## On the biaxial strain in the (0001) plane needed for a given mean nearest-neighbour distance in BaSi2 (CdI2 type)

At which biaxial strain in the (0001) plane does the mean nearest-neighbour distance of BaSi2 (CdI2 type) reach 2.683 Å, within 0.004 Å? Calculations with PBE in VASP 6.6.1 answer this. Runs could be performed at -4.5, -3, -1.5 and 0 % and at no other settings.

Starting at 0 %, the value obtained is 2.734 Å. The value so far was too high. Since stretching a crystal usually moves its atoms apart, the next run moved to -1.5 %, which gave 2.711 Å. A straight line through the last two runs reaches the target at about -3.3 %. The nearest available setting is -3 %, which gives 2.690 Å. The direction was right, the distance not. At -4.5 %, further along, the value is 2.670 Å. No setting met the target. The neighbouring settings -4.5 % and -3 % bracket the target of 2.683 Å, but neither result falls within the tolerance. The closer of the two is -3 %, with 2.690 Å, and a straight line between the two results reaches the target at about -3.5 %.